# Matching a required mean nearest-neighbour distance within crystals of three elements

Among 16 crystals of three elements, one with a mean nearest-neighbour distance of 2.36 Å (tolerance 0.04 Å) is sought. The mean nearest-neighbour distance is calculated candidate by candidate using SevenNet-0 in SevenNet 0.13.0. Each candidate's mean atomic mass is available beforehand and is given in the table.

| candidate | structure | mean atomic mass (u) |
|---|---|---|
| ZnSiN2 | Pna2_1 | 30.4 |
| ZrNb3N4 | Pm-3m | 53.2 |
| NbV5Ni2 | P-4m2 | 58.1 |
| Cr2WB3 | Amm2 | 53.4 |
| ZrHf3O8 | I-42m | 62.9 |
| SrZrO3 | Cm | 45.4 |
| Mg3Zn2O5 | R-3m | 28.4 |
| W2MoC3 | P-6m2 | 83.3 |
| Ga2CdO4 | spinel | 45.1 |
| AlAgO2 | R-3m | 41.7 |
| Li6AlIn5 | P3m1 | 53.6 |
| YIn3N4 | Pm-3m | 61.2 |
| TaSiGe | I4mm | 93.9 |
| Si2Ge3Sn | Imm2 | 65.5 |
| CoAuSi2 | Pmc2_1 | 78.0 |
| TiC2O6 | C222 | 18.7 |

For crystals of three elements, previous results suggest that the mean nearest-neighbour distance is mostly larger when the mean atomic mass is higher, and the candidates are chosen with this in mind.

1. The first candidate is Mg3Zn2O5, with a mean nearest-neighbour distance of 2.13 Å.
2. Since this lies below the target, the next candidate is AlAgO2, with a higher mean atomic mass of 41.7 u. It gives 1.99 Å.
3. Against expectation, the value for AlAgO2 is further from the target, so the mean atomic mass is only part of the picture. As the result is too low, the search moves to a higher mean atomic mass, choosing ZrHf3O8 (62.9 u). This gives 2.06 Å.
4. As the result is too low, the search moves to a higher mean atomic mass, choosing CoAuSi2 (78.0 u). This gives 2.35 Å.

The search is complete after four runs, as this is the crystal sought.